**Pressure required for a target reflectance at 589 nm in SnS2 (P6_3mc)**

At which pressure does the reflectance at 589 nm of SnS2 (P6_3mc) reach 25.16 %, within 0.20 %? This is answered with HSE06+D3(BJ) calculations in VASP. All crystal structures come from a prior relaxation with r2SCAN+D3(BJ). The available settings are limited to 0, 2, 4, 6 and 8 GPa.

The search begins at 0 GPa, with a result of 21.44 %. The first run used the setting at one end of the range, and its value came out too low. That leaves only the settings on one side, so 4 GPa is tried next. It gives 23.70 %.

The last two runs, joined by a straight line, put the target near 6.6 GPa. The run at 6 GPa, the closest setting available, gives 24.46 %. By a linear estimate the target lies at about 7.8 GPa. The next run is at the nearest available setting, 8 GPa: 25.10 %. The target is 25.16 %, and this result is within tolerance. The search ends after four runs.